Control of the volume per atom of Sc2Ge2Te5 (P-3m1) through the biaxial strain in the (0001) plane

The question here is at which biaxial strain in the (0001) plane the volume per atom of Sc2Ge2Te5 (P-3m1) reaches 28.8 Å³, within 0.1 Å³. I answered it with rev-vdW-DF2 calculations in VASP. Only a fixed set of settings could be run, namely -0.75, 0, +0.75 and +1.5 %.

The starting point was -0.75 %, where the value came out as 28.3 Å³. The last result was too low, and because stretching a crystal usually gives it more volume, the following run used 0 %. It returned 28.5 Å³. That step moved toward the target without reaching it. The next run, further on at +0.75 %, gave 28.8 Å³. Since this value lies within the tolerance, no further runs were needed, and the search took three runs in total.

The complete sequence of runs is given below.

```
strain (%)  volume per atom (Å³)
-0.75                       28.3
0                           28.5
0.75                        28.8
```